# Finding the right pressure for a target mean nearest-neighbour distance of GeBiSbSe4 (I-4m2)

We want to find the pressure at which GeBiSbSe4 (I-4m2) has a mean nearest-neighbour distance of 2.731 Å, to within 0.004 Å. The calculations use PBEsol in the unnamed plane-wave code. Only the settings 0, 1.5, 3, 4.5 and 6 GPa can actually be computed here.

Starting at 0 GPa, we obtain 2.797 Å.

We are too high at the moment. Recall that pressure usually brings the atoms closer together. Following that, we try 3 GPa next, which gives 2.753 Å.

From a linear estimate, the target should lie near 4.5 GPa. The closest setting available is 4.5 GPa, giving 2.732 Å.

That is within the tolerance, so the search ends here after three runs.

All runs so far, listed in the order they were done:

```json
[
  {"pressure (GPa)": 0, "mean nearest-neighbour distance (Å)": 2.797},
  {"pressure (GPa)": 3, "mean nearest-neighbour distance (Å)": 2.753},
  {"pressure (GPa)": 4.5, "mean nearest-neighbour distance (Å)": 2.732}
]
```